# A target substitution energy among bismuth-doped crystals

We look among 15 bismuth-doped crystals for one whose substitution energy is 1.870 eV, to within 0.300 eV. Each candidate is calculated separately with PBEsol in VASP 6.6.1.

From earlier calculations, the distance to the site's neighbours of each candidate is already known:

| candidate | crystal structure | defect | mean distance to neighbours (Å) |
|---|---|---|---|
| La3Si2 | P4/mbm | Bi-doped, cell of 30 atoms | 2.80 |
| ZnCd2HgTe4 | P3m1 | Bi-doped, cell of 32 atoms | 2.77 |
| Hf3Te2Se2S2 | – | Bi-doped, sheet, cell of 27 atoms | 3.00 |
| YAl2Ru3 | P6/mmm | Bi-doped, cell of 36 atoms | 2.62 |
| ZrTiO4 | P2/c | Bi-doped, cell of 24 atoms | 2.33 |
| LiMoC2 | R-3m | Bi-doped, cell of 28 atoms | 2.35 |
| SnPb3Te4 | R3m | Bi-doped, cell of 32 atoms | 3.22 |
| Ti3VO8 | Cmmm | Bi-doped, cell of 24 atoms | 2.25 |
| Sc5Pb3 | P6_3/mcm | Bi-doped, cell of 32 atoms | 3.17 |
| Si3Ge3N8 | Imm2 | Bi-doped, cell of 28 atoms | 2.11 |
| Si2GeC | P3m1 | Bi-doped, cell of 36 atoms | 2.57 |
| Hf3SnO8 | Immm | Bi-doped, cell of 24 atoms | 2.20 |
| OsSe2 | Pa-3 | Bi-doped, cell of 24 atoms | 2.62 |
| GeSn2Te4 | P-1 | Bi-doped, cell of 35 atoms | 3.11 |
| SnPbTe2 | P4/mmm | Bi-doped, cell of 32 atoms | 3.16 |

In earlier results for bismuth-doped crystals, distance to the site's neighbours and substitution energy mostly move in opposite directions: a larger distance to the site's neighbours, a lower substitution energy. That tells us where to look.

The first crystal calculated is Bi-doped Ti3VO8. Result: 6.449 eV.

Too high. So next a crystal with a larger distance to the site's neighbours: Bi-doped La3Si2, whose distance to the site's neighbours is 2.80 Å. It gives -0.217 eV.

Too low, so we go to a smaller distance to the site's neighbours: Bi-doped YAl2Ru3 (2.62 Å), which gives 1.959 eV.

This is the crystal that was sought, with a value matching 1.870 eV.